Calculations with optB88-vdW in SIESTA were used to find, among 12 crystals of four elements, one whose formation energy is -0.43 eV/atom, within 0.10 eV/atom. One candidate was calculated at a time. For each candidate, the mean atomic mass, which was known beforehand, is given in the following table.

```
candidate    structure  mean atomic mass (u)
ScTi2AuO6        I-42m                  43.4
GePbCO            P3m1                  77.0
LiScH2F2           R3m                  15.3
LiLaH2F2           R3m                  31.0
Ca2ZnCdO4       P4/mmm                  40.2
Ba2TaRuO6       P4/mmm                  65.3
Zr2TiSiO8         C2/m                  32.2
Ti2SnPb3O9      P4/mmm                  65.3
Mg3HgGe2Se8         C2                  75.0
Ge2BiSb3Te8       C222                 124.3
Mg2Cd2TeS3        P3m1                  62.2
HfNbW4C6          P3m1                  89.9
```

In the search, use was made of earlier results for crystals of four elements, which show that a higher formation energy is mostly found together with a higher mean atomic mass.

The first candidate taken was Ba2TaRuO6, and its formation energy came out as -2.88 eV/atom.

To bring the result up, Ge2BiSb3Te8 was taken next, as its mean atomic mass of 124.3 u is higher. It gave 0.00 eV/atom.

Too high a result was obtained, and the next candidate, GePbCO, was picked for its lower mean atomic mass of 77.0 u. Its result is -0.06 eV/atom.

The result exceeded the target, and Mg3HgGe2Se8, whose mean atomic mass was 75.0 u, was chosen for its lower mean atomic mass. It gave -0.74 eV/atom.

The search has been stopped without a match. From the results so far and the rule that guided the search, the wanted crystal should have a mean atomic mass between 75.0 u and 77.0 u, but none of the untried candidates falls in that range. The closest result was that of Mg3HgGe2Se8, with -0.74 eV/atom.